A target density among crystals that contain gallium

Out of 16 crystals that contain gallium, one is sought whose density equals 13.66 g/cm³ within 0.40 g/cm³. The density is computed candidate by candidate with MS2 in GPAW. For each candidate the mean atomic mass is known in advance, as listed below.

```
candidate     structure  mean atomic mass (u)
Li2GaPt           F-43m                    70
GaInN2            P-4m2                    53
GaCuO2         P6_3/mmc                    41
TaGaPt     half-Heusler                   149
GaIn2As2P          Imm2                    80
GaB2P3            I-4m2                    31
Al3GaP4           P-43m                    34
LiGaC      half-Heusler                    30
GaIn2AsP2          Imm2                    73
AlGa5As6           P31m                    69
GaAlN2             P3m1                    31
Ga2CoRu         Heusler                    75
CaGa2            P6/mmm                    60
HfGaAu     half-Heusler                   148
Ga4SbAs3          P-43m                    78
GaB3Sb2P2          Cmm2                    51
```

Earlier work on crystals that contain gallium links the mean atomic mass to the density. Where the mean atomic mass is higher, the density is mostly higher as well. This guides the selection.

GaIn2As2P is calculated first. The result is 5.21 g/cm³.

The value falls short of the target, so the search moves to a higher mean atomic mass. The next candidate, TaGaPt, has 149 u. It yields 13.78 g/cm³.

This is the crystal that was looked for. No further candidate needs to be examined.